**Search among crystals that contain silicon for a given density**

The task is to find, among 14 crystals that contain silicon, one with a density of 9.2 g/cm³ to within 0.2 g/cm³. Candidates are calculated one by one with PBEsol in VASP.

The candidates and their known mean atomic masses are listed here.

| candidate | structure | mean atomic mass (u) |
|---|---|---|
| Zr2HfSiO8 | Cm | 43.1 |
| Si3Ge3Sn2 | P3m1 | 67.4 |
| ZnSi2GeN4 | I-4 | 31.3 |
| ZrVSi2 | P2_1/m | 49.6 |
| Si5Sn3 | P-4m2 | 62.1 |
| NiIr2Mo2Si4 | P3m1 | 83.0 |
| PdSi | P2_13 | 67.3 |
| ZrTiSi4 | F222 | 41.9 |
| Ti3WSi4 | Pm | 55.0 |
| Si4SnC | P2/c | 40.5 |
| Pd4SiGe | P-6 | 87.7 |
| CdSiSbAs | I2_12_12_1 | 84.3 |
| HfSiSn2O8 | P2/m | 47.7 |
| HfTi2TaSi4 | Pm | 70.9 |

The choice is guided by earlier results for crystals that contain silicon, in which a higher mean atomic mass is mostly accompanied by a higher density.

1. Starting with ZnSi2GeN4, one obtains 4.6 g/cm³.
2. With the result below the target, HfTi2TaSi4 follows, having a mean atomic mass of 70.9 u, which is higher. Its result is 7.8 g/cm³.
3. The result falls short of the target. The next candidate is therefore NiIr2Mo2Si4, whose mean atomic mass is higher at 83.0 u, and it yields 9.1 g/cm³.

After three runs, NiIr2Mo2Si4 gives 9.1 g/cm³, which is within tolerance.